Calculations with PBEsol in Quantum ESPRESSO 7.5 are used to find the biaxial strain in the (0001) plane at which the band gap of SrAlGeH (P3m1) equals 0.43 eV within 0.01 eV. Runs are restricted to -1, 0, +1 and +2 %, and the search is confined to these settings.

Starting at 0 %, the result is 0.50 eV.

That is too high, and one run does not show which way to go, so a second run follows at +1 %. It gives 0.44 eV.

This is within the tolerance. The search is complete after two runs.